Search over biaxial strain in the (010) plane for a chosen mean nearest-neighbour distance of Zn3HgSe2S2 (Amm2)

At which biaxial strain in the (010) plane does the mean nearest-neighbour distance of Zn3HgSe2S2 (Amm2) come to 2.429 Å, within 0.001 Å? This was answered with Stillinger-Weber calculations in LAMMPS 22 Jul 2025. Runs were possible only at -1, 0, +1 and +2 %.

The search started at −1 %, which gave 2.405 Å. The value so far was too low. Since stretching a crystal usually moves its atoms apart, the next run used +1 %, which gave 2.422 Å. From a straight line through the last two points, the target lay at about +1.8 %. A run at the nearest available setting, +2 %, returned 2.429 Å. As this lay within the tolerance, the search stopped here, having used three runs.